## Finding a chosen basal-plane phonon-limited electron mobility at 300 K among crystals of three elements

Using VASP with r2SCAN, candidates among 13 crystals of three elements are calculated one by one until one has a basal-plane phonon-limited electron mobility at 300 K of 218.69 cm²/(V s), within 40.00 cm²/(V s). Mobilities combine HSE06 bands (VASP) with GGA electron–phonon couplings (Quantum ESPRESSO). The table below gives the effective electron mass of the candidates as found in earlier calculations.

```
candidate  structure  electron mass (mₑ)
SrAg2S2        P-3m1               0.193
Ga2BP3         I-4m2               0.345
AlGa2As3        P3m1               0.076
Sr2SeS        P4/mmm               0.402
ZnCdTe2         P3m1               0.106
YAgS2           P3m1               0.931
SrCa2N2        P-3m1               0.278
GaAgO2          R-3m               0.346
Zr2CN4         P-3m1               0.734
SrZn2N2        P-3m1               0.126
AlGeP           P3m1               0.352
BaMg2Sb2       P-3m1               0.342
SrCa2Se3       P-3m1               0.396
```

Earlier results for crystals of three elements show that those with a larger effective electron mass mostly have a lower basal-plane phonon-limited electron mobility at 300 K. This guides the choice. For SrCa2N2, taken first, the basal-plane phonon-limited electron mobility at 300 K is 142.20 cm²/(V s). The result is below target. Next comes SrAg2S2, whose effective electron mass is smaller at 0.193 mₑ, and it gives 188.73 cm²/(V s). Match found. The search ends with this crystal.